Biaxial strain in the (001) plane as a means of setting the Fermi velocity of GaCo (CsCl type)

At which biaxial strain in the (001) plane does the Fermi velocity of GaCo (CsCl type) come to 3.573 ×10⁵ m/s, to within 0.060 ×10⁵ m/s? Calculations with LAK in VASP 6.6.1 are used to answer this. Calculations are available only at the following settings: -4.5, -3, -1.5 and 0 %.

The initial setting is 0 %, and the corresponding result is 2.452 ×10⁵ m/s. At the extreme setting used first, the value was too low. This leaves only the settings on one side to be tried. The run at -3 % gives 2.992 ×10⁵ m/s. Since the value approached the target without reaching it, the next setting, -4.5 %, lies further in the same direction. The result is 3.586 ×10⁵ m/s. This value meets the target of 3.573 ×10⁵ m/s within the tolerance, which concludes the search.

Each of the preceding runs appears below, listed in the order of calculation.

```
strain (%)  mean Fermi velocity (×10⁵ m/s)
0                                    2.452
-3                                   2.992
-4.5                                 3.586
```